To see where the basal-plane Drude plasma energy of Ba2N (R-3m) comes to 2.499 eV within 0.006 eV, I varied the biaxial strain in the (0001) plane and calculated each case with PBEsol in the unnamed code. Any run I do has to be at one of 0, +1, +2 and +3 %, as no other settings are possible.

At +2 %, the first result was 2.517 eV. The value was above the target. Since a single run doesn't show the direction, I made a second one at 0 %, which gave 2.622 eV. Wrong direction. On the other side, at +3 %, I got 2.487 eV. I ended without a setting that works. +2 % and +3 % are adjacent settings whose results bracket 2.499 eV, yet both miss the tolerance. +3 % comes closest at 2.487 eV, and interpolating linearly puts the target near +2.6 %.